Target: a surface energy of 0.5 J/m² ± 0.1 J/m², among 14 films with (010) faces. Each surface energy is calculated individually with SevenNet-0+D3(BJ) in SevenNet.

Previous calculations provide the mean nearest-neighbour distance of every candidate, as listed below.

| candidate | crystal structure | film | mean nearest-neighbour distance (Å) |
|---|---|---|---|
| Sc2TiSiO7(010) | Cm | 8.8 Å | 1.782 |
| SnSiO4(010) | Cmmm | 6.4 Å | 1.863 |
| ZrHfO4(010) | P2_1/m | 5.4 Å | 2.068 |
| Ti2SO(010) | Imm2 | 9.2 Å | 2.128 |
| Nb2O5(010) | Pmmn | 19.3 Å | 1.883 |
| ScAl5N6(010) | C2/m | 4.4 Å | 2.023 |
| GeSnO4(010) | P2_1/c | 9.3 Å | 1.907 |
| GaIn2As3(010) | Cc | 12.6 Å | 2.514 |
| CsPbBr3(010) | Pnma | 6.8 Å | 3.021 |
| Si2CN4(010) | P2_1/m | 4.1 Å | 1.517 |
| TaGaO4(010) | P2/c | 11.2 Å | 1.915 |
| TaAlO4(010) | Pbcn | 5.6 Å | 1.806 |
| GaIn4Sb3As2(010) | Cm | 6.7 Å | 2.649 |
| Ga2InAs3(010) | Imm2 | 18.3 Å | 2.481 |

For films with (010) faces, earlier results link a larger mean nearest-neighbour distance to a lower surface energy in most cases. This trend guides which candidate is tried next.

1. First, ZrHfO4(010) is calculated, giving a surface energy of 1.8 J/m².
2. Above the target, so the search turns to a larger mean nearest-neighbour distance. GaIn4Sb3As2(010), at 2.649 Å, yields 0.5 J/m².

This crystal meets the target of 0.5 J/m² within tolerance, so the search stops.